The question is which share of Hg replaced by Pb gives HgSe (zinc blende) a volume per atom of 33.7 Å³, within 0.5 Å³. It was answered by calculations with PET-OMAD-S in UPET. Bear in mind that we can only look at 0, 25, 50, 75 and 100 %, since those are the settings for which runs can be done here.

Starting from 0 %, the first result is 28.8 Å³.

The first run sat at one end of the available settings and its value came out too low. That leaves only the settings on one side, so the next run uses 50 %, which gives 33.5 Å³. That is close enough to the target of 33.7 Å³, and the search ends.